The goal is a minimum direct gap of 2.16 eV, within 0.07 eV, among 8 crystals of space group Cm. The candidates are calculated one by one with PBEsol in CP2K.

From previous calculations we already know the mean nearest-neighbour distance of each candidate. These values are listed here.

| candidate | mean nearest-neighbour distance (Å) |
|---|---|
| ZrGe3O8 | 1.853 |
| ZrSi3O8 | 1.742 |
| Ta3NbN4O4 | 1.933 |
| Y3Sc2BN6 | 2.009 |
| Cd3HgS4 | 2.537 |
| Ge2SnTe3 | 2.922 |
| Cd2PbTe2Se | 2.795 |
| LuIn3O6 | 2.114 |

For crystals of space group Cm, earlier results suggest that the mean nearest-neighbour distance and the minimum direct gap mostly move in opposite directions, so those with a larger mean nearest-neighbour distance tend to have a smaller minimum direct gap. This guides the choice.

The first candidate is Cd3HgS4, and its minimum direct gap comes out as 0.56 eV. Below target. The next choice is Y3Sc2BN6, with a smaller mean nearest-neighbour distance of 2.009 Å. Its result is 0.55 eV. Contrary to the rule of thumb, Y3Sc2BN6 takes us further from the target, which shows that the mean nearest-neighbour distance alone does not decide the outcome. We carry on from here. Because the result is too low, we choose ZrSi3O8 next, whose mean nearest-neighbour distance of 1.742 Å is smaller. Its value is 4.20 eV. Fitting a straight line through the two most recent results gives a mean nearest-neighbour distance of about 1.891 Å, and the nearest remaining candidate, ZrGe3O8 at 1.853 Å, yields 2.10 eV. This is the crystal we were looking for, so the search ends here, after four runs.